Here the task is to find, among 8 crystals that contain aluminium, a crystal with an estimated Vickers hardness of 4.41 GPa, within 0.09 GPa. The estimated Vickers hardness is calculated in CP2K 2026.2 with optB88-vdW, candidate by candidate. Earlier calculations give the volume per atom of each candidate, as listed below.

| candidate | structure | volume per atom (Å³) |
|---|---|---|
| Al2SbAs | R3m | 26.8 |
| AlGaInAs3 | P3m1 | 25.8 |
| Al4As3P | P-43m | 22.8 |
| AlGaSbP | Pmm2 | 25.3 |
| AlP | zinc blende | 20.8 |
| AlIn2Sb2P | I-4m2 | 31.1 |
| AlSb | zinc blende | 30.3 |
| AlInAsP | P3m1 | 25.0 |

For crystals that contain aluminium, previous results indicate that the estimated Vickers hardness is mostly lower where the volume per atom is larger. The search uses this to select candidates. The first candidate is Al4As3P, whose estimated Vickers hardness comes out as 6.63 GPa. Too high a result calls for a larger volume per atom. The choice falls on AlIn2Sb2P, whose volume per atom is 31.1 Å³, and it gives 3.70 GPa. A linear estimate from the last two results places the target near a volume per atom of 29.1 Å³. The closest remaining candidate is AlSb, at 30.3 Å³, which yields 4.57 GPa. After three runs, the search closes without a crystal of the required kind. The rule applied throughout, together with the values obtained, points to a volume per atom between 30.3 Å³ and 31.1 Å³, yet no remaining candidate lies in that range. Of the computed crystals, AlSb comes nearest, with 4.57 GPa.